GeBiSbTe4 (single layer): the strain along a shortest lattice vector under uniaxial stress that gives the wanted minimum direct gap

For GeBiSbTe4 (single layer), the strain along a shortest lattice vector under uniaxial stress giving a minimum direct gap of 0.989 eV (within 0.005 eV) is determined by a series of PBE runs in Quantum ESPRESSO 7.5. Calculations are available for 0, +0.75, +1.5 and +3 % only.

Starting at 0 %, a value of 1.000 eV is obtained. The first run was made at the extreme setting and gave a value that is too high, so only settings on one side remain. The next run, at +1.5 %, gives 0.935 eV. Since the target is bracketed by the runs at 0 % and +1.5 %, the next run is made at +0.75 %, between the two. It yields 0.973 eV. The search ends without a match. Between the adjacent settings 0 % and +0.75 % the target of 0.989 eV is crossed, but both results are outside the tolerance. The nearest is 0 % with 1.000 eV, and interpolation suggests about +0.31 %.